Among 15 crystals that contain aluminium, we looked for an effective electron mass of 0.516 mₑ to within 0.030 mₑ, calculating one candidate at a time with PW91 in FLEUR MaX-R8.1. The structures used here had been relaxed beforehand with PBEsol. Earlier calculations had given the minimum direct gap for every candidate, as shown in the following table.

```
candidate          structure  minimum direct gap (eV)
LaAlO3      cubic perovskite                     3.67
AlP              zinc blende                     3.25
YAlO3       cubic perovskite                     3.50
LaLuAl2O6                R32                     5.01
LaAlO3                  R-3c                     4.09
Al2O3                   C2/m                     4.95
YAlO3                   Imma                     4.45
AlF3               ReO3 type                     8.58
LaYAl2O6               Fm-3m                     3.17
ScAl2N3                I-4m2                     2.50
InAlN2                 P-4m2                     1.17
AlGa2Sb3               I-4m2                     0.34
InAlN2                  P3m1                     1.00
Sc2Al2InN5              Immm                     1.63
Mg2TaAlO6              Fm-3m                     1.75
```

Earlier results had shown that, for crystals that contain aluminium, the minimum direct gap and effective electron mass mostly rise together, a larger minimum direct gap going with a larger effective electron mass. This informed the choice.

1. We started with Mg2TaAlO6, which gave 0.319 mₑ.
2. This was too low, so a crystal with a larger minimum direct gap came next: ScAl2N3, whose minimum direct gap is 2.50 eV. It gave 0.474 mₑ.
3. A linear estimate gave about 2.70 eV for the minimum direct gap. The closest candidate left was LaYAl2O6, with 3.17 eV, and it came out at 0.507 mₑ.

That matched the target of 0.516 mₑ, and no further crystals were checked.